Using LDA in SIESTA 5.4.2, runs at several settings of the biaxial strain in the (001) plane are made until the strain normal to the plane of ZnAg2GeS4 (I-4) lies within 0.200 % of 2.401 %. Calculations are available only at -1.5, -0.75, +0.75 and +1.5 %.

A first calculation at +0.75 % gives -1.141 %. Given that a crystal that is stretched in a plane usually gets thinner across it and that the present value is too low, the next run uses -0.75 %. Its result is 1.153 %. A linear estimate from the last two runs places the target near -1.57 %. The closest setting that can be run is -1.5 %, and it gives 2.276 %. This run is within the tolerance, and the search concludes after three runs.

Below, the runs described in this section are listed in the order of execution.

| strain (%) | normal strain (%) |
|---|---|
| 0.75 | -1.141 |
| -0.75 | 1.153 |
| -1.5 | 2.276 |